# Searching crystals of space group P6_3mc for a wanted elastic constant C33

The search covers 11 crystals of space group P6_3mc. Target: an elastic constant C33 of 299 GPa, within 10 GPa. Each run is one PBEsol calculation in Quantum ESPRESSO 7.5 for one candidate.

Here is the formation energy for each candidate, taken from earlier calculations.

```
candidate  formation energy (eV/atom)
VInC2                          0.6719
MgHgTe2                       -0.4597
TiSi2C3                       -0.1475
SiC                           -0.2788
VAlC2                          0.1638
SnC                            0.7585
Sc2SeSO                       -2.3549
LiRuN                         -0.1622
TiSiC2                        -0.1056
LiFeN                         -0.4115
ZnHgSe2                       -0.3933
```

Among crystals of space group P6_3mc, earlier results link formation energy and elastic constant C33: those with a higher formation energy mostly have a higher elastic constant C33. This helps us pick.

For VInC2, the first candidate, the elastic constant C33 is 229 GPa. Since the result is too low, we choose a crystal with a higher formation energy. This is SnC, at 0.7585 eV/atom. Its result is 296 GPa. The result is within the tolerance of the target. We have found the crystal.